## Tuning the band gap of MgCd3Hg3Te7 (R3m) by biaxial strain in the (0001) plane

The aim is to find the biaxial strain in the (0001) plane at which MgCd3Hg3Te7 (R3m) has a band gap of 0.26 eV, within 0.01 eV. Method: RPBE in SIESTA. The structures used here are PBEsol relaxations. Runs are possible only at the following settings: -1, 0, +1 and +2 %.

At 0 % the result is 0.42 eV.

The result is too high, and a single run cannot tell which way to move. At +2 % it is 0.26 eV. That result is close enough to 0.26 eV. The search stops after two runs.